Calculations with HSE03 in VASP 6.6.1 are used, one candidate at a time, to find which of 12 crystals that contain indium reaches a band gap of 2.43 eV, allowing 0.10 eV. Structural relaxation was done separately, with r2SCAN, prior to the calculations reported here.

The mean atomic mass of every candidate is already known and is listed below.

<table>
<tr><th>candidate</th><th>structure</th><th>mean atomic mass (u)</th></tr>
<tr><td>Ba2VInO6</td><td>P4/mmm</td><td>53.6</td></tr>
<tr><td>In2SbAs</td><td>P-4m2</td><td>106.6</td></tr>
<tr><td>MgGaInO4</td><td>Imma</td><td>39.0</td></tr>
<tr><td>In5As4P</td><td>Imm2</td><td>90.5</td></tr>
<tr><td>AlIn3N4</td><td>Pc</td><td>53.4</td></tr>
<tr><td>AlInAsP</td><td>R3m</td><td>61.9</td></tr>
<tr><td>AlIn2As2N</td><td>I-4m2</td><td>70.1</td></tr>
<tr><td>GaInCdO4</td><td>Imma</td><td>51.6</td></tr>
<tr><td>InN</td><td>wurtzite</td><td>64.4</td></tr>
<tr><td>Al3InN4</td><td>Cm</td><td>31.5</td></tr>
<tr><td>Ga3InS6</td><td>P1</td><td>51.6</td></tr>
<tr><td>InAs</td><td>wurtzite</td><td>94.9</td></tr>
</table>

Among crystals that contain indium, a higher mean atomic mass has generally gone together with a smaller band gap in earlier results, which helps to decide which candidate to try.

The first candidate is InAs, with a calculated band gap of 0.27 eV. That is too low, so a crystal with a lower mean atomic mass is chosen next: AlInAsP, whose mean atomic mass is 61.9 u. It gives 1.87 eV. As the result is too low, the search moves to a lower mean atomic mass and takes AlIn3N4 (53.4 u), which comes out at 1.29 eV. Contrary to the rule of thumb, AlIn3N4 took the result further from the target, which shows that the mean atomic mass does not decide the matter alone. The search goes on. Since the result lies below the target, the next candidate should have a lower mean atomic mass. The crystal MgGaInO4, with 39.0 u, gives 3.65 eV. Since the result lies above the target, the next candidate should have a higher mean atomic mass. The crystal GaInCdO4, with 51.6 u, gives 2.49 eV. With this the result falls inside the tolerance, which identifies the crystal that was looked for.